The question here is at which biaxial strain in the (100) plane the electronic permittivity of AlBN2 (Cm) reaches 5.02, within 0.01. We answer it with PBEsol calculations in VASP. Runs can only be done at the following settings: -1.6, -0.8, 0, +0.8 and +1.6 %.

The first run, at −0.8 %, gives 4.96. That is too low, and from one run we cannot tell which way to go, so the second run is at +0.8 %. It gives 5.02. The target of 5.02 is met within the tolerance, and the search ends here.